The search seeks, among 13 crystals of space group P4/nmm, one with a formation energy of -2.88 eV/atom to within 0.08 eV/atom, calculating each candidate in turn with LAK in VASP.

Earlier calculations give the following mean nearest-neighbour distances for the candidates.

<table>
<tr><th>candidate</th><th>mean nearest-neighbour distance (Å)</th></tr>
<tr><td>HfCd</td><td>3.0881</td></tr>
<tr><td>NaCuSe</td><td>2.7040</td></tr>
<tr><td>TaRe</td><td>2.7666</td></tr>
<tr><td>TaPd</td><td>2.7339</td></tr>
<tr><td>BaMgSi</td><td>3.0324</td></tr>
<tr><td>BaZnAsF</td><td>2.6322</td></tr>
<tr><td>BaMgGa</td><td>3.1326</td></tr>
<tr><td>ZrCd</td><td>3.1312</td></tr>
<tr><td>VAu</td><td>2.6958</td></tr>
<tr><td>BaZnNF</td><td>2.3905</td></tr>
<tr><td>TaW</td><td>2.8055</td></tr>
<tr><td>TaAu</td><td>2.8687</td></tr>
<tr><td>TaPO5</td><td>1.6075</td></tr>
</table>

For crystals of space group P4/nmm, earlier results indicate that the formation energy mostly rises with the mean nearest-neighbour distance: a larger mean nearest-neighbour distance usually means a higher formation energy. This informs the selection.

The first candidate, HfCd, gives a formation energy of -0.04 eV/atom. To lower the result, TaPO5, with a smaller mean nearest-neighbour distance of 1.6075 Å, is calculated next: -2.91 eV/atom. This meets the target of -2.88 eV/atom within the tolerance, so the crystal is the one looked for.